# MgF2 (rutile): reaching a target melting point by varying the pressure

We want to find the pressure at which the melting point of MgF2 (rutile) reaches 1514.56 K, within 20.00 K. To answer this, we run r2SCAN calculations in VASP 6.6.1. Melting was simulated with a machine-learned potential, and the result corrected to r2SCAN. For this question, results are available only for 0, 2.5, 5 and 7.5 GPa.

We start with 7.5 GPa and obtain 1851.30 K.

Too high at the first, end-of-range setting. That leaves settings on one side only. The next, 5 GPa, gives 1773.07 K.

The last step went the right way but not far enough, so we go further, to 2.5 GPa. This gives 1673.35 K.

Fitting a straight line to the last two points, we expect the target at roughly −1.5 GPa. The closest available choice, 0 GPa, yields 1514.41 K.

The result is within the tolerance of the target value, so no further runs are needed. In total the search took four runs.